### Crystals that contain vanadium screened for a wanted formation energy

Among 13 crystals that contain vanadium, we looked for a formation energy of −0.4043 eV/atom, within 0.0900 eV/atom. The formation energy was computed with PBE in GPAW for one candidate at a time.

We list below the volume per atom of each candidate. The values come from earlier calculations.

```
candidate    structure  volume per atom (Å³)
TaVRe2            P2/m                15.314
VBe12           I4/mmm                 8.396
HfVMn             Imma                15.204
VAlCu4O8          P2/m                10.376
VSi2C3            P3m1                10.884
TaVW2           P4/mmm                15.954
V3Pb             Pm-3n                15.871
V2Cl              C222                15.150
VAuTe2           P-3m1                23.919
NbVMo             I4mm                15.720
HfTiV2O8          Cmm2                11.023
TaV2       cubic Laves                15.187
MgV4O8           F-43m                10.950
```

For crystals that contain vanadium, earlier results show that the formation energy is mostly higher where the volume per atom is larger. The search made use of this. The first calculation, for TaVW2, gives −0.0284 eV/atom. The value is too high. The next candidate, TaV2, has a smaller volume per atom of 15.187 Å³ and gives −0.1080 eV/atom. To lower the result, we chose V2Cl, whose volume per atom is smaller (15.150 Å³). This gives −0.1593 eV/atom. The result exceeds the target. HfTiV2O8, with its smaller volume per atom of 11.023 Å³, gives −2.7094 eV/atom. The search ends here with no result. The volume per atom sought lies between 11.023 Å³ and 15.150 Å³, as follows from the computed values and the search rule. None of the uncomputed candidates falls in this window. The closest result remains that of V2Cl, at −0.1593 eV/atom, against a target of −0.4043 eV/atom.